Pressure as a control on the lattice parameter c of Hf2SeS3 (P3m1)

We search for the pressure that brings the lattice parameter c of Hf2SeS3 (P3m1) to 10.86 Å, with a tolerance of 0.04 Å. Each run uses PBE+D3(BJ) in GPAW. Only the settings 0, 2, 4 and 8 GPa are available for runs.

Starting at 0 GPa gives 11.66 Å.

So far the result is too high. We know that pressure usually shortens the lattice parameters. This points to 4 GPa as the next setting, which gives 11.12 Å.

The step helped but was too small. At 8 GPa the result is 10.85 Å.

The result lies within the tolerance, and the target of 10.86 Å is met after three runs.